Calculations with PET-MAD-S 1.6 in UPET are used to find the biaxial strain in the (001) plane for which ZrMoN2 (C2/m) attains a density of 7.79 g/cm³, to within 0.02 g/cm³. The settings considered here are restricted to -1.6, -0.8, 0, +0.8 and +1.6 %.

Starting at 0 %, the calculation gives 7.87 g/cm³. It is known that stretching a crystal usually lowers its density. With the current value too high, the calculation was therefore repeated at +1.6 %, which yielded 7.71 g/cm³. From a straight line through the two most recent results, the target is expected at about +0.80 %. The run is made at +0.8 %, the nearest available setting, and gives 7.79 g/cm³. With this value, the target of 7.79 g/cm³ is met within the tolerance, so the search was ended after three runs.